This search uses PBE in VASP to find the strain along [0001] under uniaxial stress at which GaInAsP (P3m1) reaches a mean nearest-neighbour distance of 2.4515 Å within 0.0010 Å. The calculations can only be run at the following settings: -3, -2, -1 and 0 %.

To start, we try -3 %, which gives 2.4451 Å. The result so far is too low. Since stretching a crystal usually moves its atoms apart, the next setting should lie on the side that corrects this, so we ran -2 %, which gave 2.4511 Å. This meets the target within the tolerance, and the search stops here. All together, two runs were made.